# Which of the crystals with the half-Heusler structure has the Young's modulus we want

The goal is to find, among 10 crystals with the half-Heusler structure, one with a Young's modulus of 232.0 GPa to within 6.0 GPa. We compute the Young's modulus candidate by candidate, using PBEsol in GPAW 26.7.0. Earlier calculations have the mean nearest-neighbour distance for all the candidates, listed below.

| candidate | mean nearest-neighbour distance (Å) |
|---|---|
| LiGaGe | 2.587 |
| AlGaCu | 2.482 |
| TiNiGe | 2.423 |
| LiInSn | 2.887 |
| HfPtSi | 2.619 |
| CoMoSi | 2.380 |
| NbFeBi | 2.602 |
| YNiSb | 2.712 |
| LiInSi | 2.683 |
| VIrSi | 2.467 |

Because earlier results for crystals with the half-Heusler structure show a larger mean nearest-neighbour distance mostly paired with a lower Young's modulus, the mean nearest-neighbour distance guides which candidate to try.

The search opens with HfPtSi, with a Young's modulus of 185.6 GPa. This undershoots. The search turns to AlGaCu, whose mean nearest-neighbour distance is smaller at 2.482 Å. The result is 122.3 GPa. So AlGaCu is a step the wrong way, which tells us there's more to this than the mean nearest-neighbour distance. Since the result lies below the target, the next candidate should have a smaller mean nearest-neighbour distance. This is CoMoSi, with 2.380 Å, and its calculation gives 239.1 GPa. If the change between the last two results were linear, the target would sit at a mean nearest-neighbour distance of about 2.386 Å. Among those left, TiNiGe is closest at 2.423 Å. It gives 230.6 GPa. So the search is over, since this crystal is the one being looked for.